We seek the pressure for which the calculated mean nearest-neighbour distance of AlIn (R-3m) equals 2.980 Å within 0.006 Å. All runs use PBEsol in GPAW. The setting can take only the values 0, 2, 4 and 8 GPa, and each run uses one of these.

We begin at 0 GPa, which yields 3.046 Å. The current value is too high, and pressure usually brings the atoms closer together. Accordingly, 4 GPa is chosen next. It gives 2.979 Å. The target is reached within the tolerance after two runs, and the search ends here. If the runs are interpolated, the setting that gives exactly 2.980 Å is about 3.94 GPa.